Our target is a band gap of 1.948 eV for Cs6Cl4O (R-3c), within 0.007 eV. We vary the biaxial strain in the (0001) plane and calculate each setting with PBE in VASP. We restrict the search to -2, -1, 0, +1 and +2 %, since these are the only settings at which a run is possible.

We start with +2 % and obtain 1.915 eV. Our first choice is the setting at one end of the range, and the result is too low. Only one side is left to search. We continue with 0 %, which gives 1.987 eV. We fit a straight line to the last two runs and read off about +1.1 %. The run at +1 %, nearest to that, gives 1.950 eV. The result matches 1.948 eV within the tolerance, which ends the search.